Among 10 crystals of three elements, one with a mean nearest-neighbour distance of 2.1842 Å is sought, within 0.0200 Å. The mean nearest-neighbour distance comes from MACE-MPA-0 runs in MACE, one candidate after the other.

Known mean atomic mass of the candidates:

| candidate | structure | mean atomic mass (u) |
|---|---|---|
| ZrWC2 | R-3m | 74.8 |
| NiRu4Si10 | I4/m | 49.6 |
| Co3PdTe4 | P2/m | 99.2 |
| CdCoAs | P4/nmm | 82.1 |
| Ag2BiO3 | Pnn2 | 78.8 |
| In4AsP3 | R-3m | 78.4 |
| Zr2TiN3 | I4/mmm | 45.4 |
| Zr3GeSn2 | Cm | 97.3 |
| CdPb3Se4 | C2/m | 131.2 |
| Zr2V3Mn | R-3m | 65.0 |

Earlier results for crystals of three elements show that those with a higher mean atomic mass mostly have a larger mean nearest-neighbour distance. This guides the choice of candidate.

First: CdCoAs. Result: 2.5365 Å. Above the target. NiRu4Si10 has a lower mean atomic mass, 49.6 u, and gives 2.3838 Å. The last result is too high. A lower mean atomic mass points to Zr2TiN3 (45.4 u), which gives 2.2001 Å. This crystal meets the target of 2.1842 Å, and the search ends after three runs.